The question is which of 10 films with (10-10) faces has a surface energy of 1.429 J/m² within 0.020 J/m². To answer it, we calculate the surface energy with EAM in LAMMPS, taking the candidates one by one.

Before starting, we list the mean nearest-neighbour distance of each candidate, which is known from earlier calculations.

| candidate | crystal structure | film | mean nearest-neighbour distance (Å) |
|---|---|---|---|
| Al2Co(10-10) | P-3m1 | 9.5 Å | 2.4895 |
| Al2Ni(10-10) | P-3m1 | 12.0 Å | 2.4307 |
| TaAl(10-10) | R-3m | 6.8 Å | 2.7753 |
| MgAl(10-10) | R-3m | 6.2 Å | 2.8887 |
| ZrTi2(10-10) | P6/mmm | 16.1 Å | 2.8202 |
| NiPd(10-10) | R-3m | 4.7 Å | 2.4878 |
| Fe2Ni(10-10) | P-3m1 | 10.5 Å | 2.3776 |
| Ti(10-10) | hcp | 7.6 Å | 2.8816 |
| Ag2Pd7(10-10) | P-31m | 8.3 Å | 2.6875 |
| ZrAl2(10-10) | P6_3/mmc | 9.2 Å | 2.7825 |

Within films with (10-10) faces, earlier results show that a lower surface energy is mostly found together with a larger mean nearest-neighbour distance, and we let this guide the choice.

For the first candidate, Al2Co(10-10), the surface energy comes to 1.750 J/m². This is too high, so a crystal with a larger mean nearest-neighbour distance is chosen next: Ag2Pd7(10-10), with a mean nearest-neighbour distance of 2.6875 Å. It gives 1.531 J/m². A linear estimate from the last two results places the target near a mean nearest-neighbour distance of 2.7797 Å. Among those left, ZrAl2(10-10) comes closest with 2.7825 Å, and the calculation gives 1.164 J/m². To raise the result, a candidate with a smaller mean nearest-neighbour distance is selected: TaAl(10-10) (2.7753 Å), giving 1.422 J/m². This crystal thus meets the target of 1.429 J/m² within the tolerance, and the search is complete after four runs.